### Setting the density of states near the Fermi level of Nb2ReMoSeS7 (single layer) by adjusting the biaxial strain in its plane

At what biaxial strain in its plane does Nb2ReMoSeS7 (single layer) reach a density of states near the Fermi level of 0.38 states/eV per atom, to within 0.01 states/eV per atom? Calculations with revPBE in GPAW 26.7.0 with local orbitals answer this. The crystal structures were relaxed beforehand with PBEsol. The set of possible runs is fixed: -1.5, 0, +1.5 and +3 %.

The search begins with a run at 0 %, giving 0.32 states/eV per atom. Too low, then, and with one run there is no telling which direction helps. A run at +3 % follows and yields 0.23 states/eV per atom. On a straight line through the two most recent points, the target would be met at about -2.0 %. The closest available setting, -1.5 %, gives 0.39 states/eV per atom. That is close enough to the target of 0.38 states/eV per atom, and the search stops after three runs.